This search concerned the biaxial strain in its plane needed for WMoTe4 (single layer) to reach a film height of 3.541 Å, within 0.004 Å. The film height was calculated with r2SCAN, using the unnamed code. Runs could be performed only at -1.6, -0.8, 0, +0.8 and +1.6 %.

The search began at 0 %, which gave 3.584 Å. The value was too high. Since one run alone did not show which way to go, a second run followed at −1.6 %, giving 3.628 Å. A linear estimate from the last two runs put the target at about +1.56 %, so the next run was made at the nearest available setting, +1.6 %. It gave 3.543 Å. Since this fell within the tolerance, the search stopped after three runs.